Search for a target minimum direct gap among crystals that contain nitrogen

We sought the crystal among 12 crystals that contain nitrogen whose minimum direct gap is 4.310 eV, within 0.200 eV. The minimum direct gap was calculated for one candidate at a time with G0W0@LDA in ABINIT. Structural relaxation was carried out earlier with a separate method, PBEsol. The mean atomic mass of each candidate is already known and is listed below.

| candidate | structure | mean atomic mass (u) |
|---|---|---|
| ScAl2N3 | P3m1 | 23.5 |
| SnNF | half-Heusler | 50.6 |
| H4BrN | P-43m | 16.3 |
| ZnBe2N2 | P-3m1 | 22.3 |
| RbTiCuN2 | P-4m2 | 45.0 |
| NaSnN | P6_3mc | 51.9 |
| ScGaN2 | P3m1 | 35.7 |
| MgBe2N2 | P-3m1 | 14.1 |
| ScGaInN3 | P3m1 | 45.3 |
| Sc2AlN3 | P-3m1 | 26.5 |
| ScN | zinc blende | 29.5 |
| Y2InN3 | P-3m1 | 55.8 |

Earlier results for crystals that contain nitrogen show that those with a higher mean atomic mass mostly have a smaller minimum direct gap. This trend guides the choice of candidates. ScN was calculated first and gave a minimum direct gap of 3.583 eV. To raise the result, the next candidate needed a lower mean atomic mass. ScAl2N3, with 23.5 u, gave 4.237 eV. It is therefore the crystal that was looked for. The search required two runs.